Suppose we want the density of Ta2NbN3 (Imm2) to be 12.82 g/cm³, give or take 0.01 g/cm³. What strain along [010] under uniaxial stress is needed? Calculations with PET-MAD-S 1.6, using UPET 0.3.1, will tell us. Each calculation has to use one of the settings listed here: -2.25, -1.5, -0.75 and 0 %.

We begin at 0 %, which gives 12.75 g/cm³. At the moment the value is too low. It helps to recall that stretching a crystal usually lowers its density. Following this, we choose -1.5 %, and the result is 12.89 g/cm³. Fitting a straight line to the last two runs puts the target at about -0.75 %. Running at the nearest available setting, -0.75 %, we obtain 12.82 g/cm³. That is close enough. The answer is -0.75 %, giving 12.82 g/cm³, found in three runs.